Tuning the lattice parameter c of NiSi (Pnma) by share of Ni replaced by Pt

The question is at which share of Ni replaced by Pt the lattice parameter c of NiSi (Pnma) equals 5.7047 Å, to within 0.0200 Å. It is answered by r2SCAN calculations carried out in the unnamed plane-wave code. Runs are available only at the following settings: 0, 25, 50, 75 and 100 %.

Starting at 75 %, the result is 5.9062 Å. Result too high. To establish the direction, the next run is at 25 %: 5.7124 Å. The tolerance is met. No further runs are made.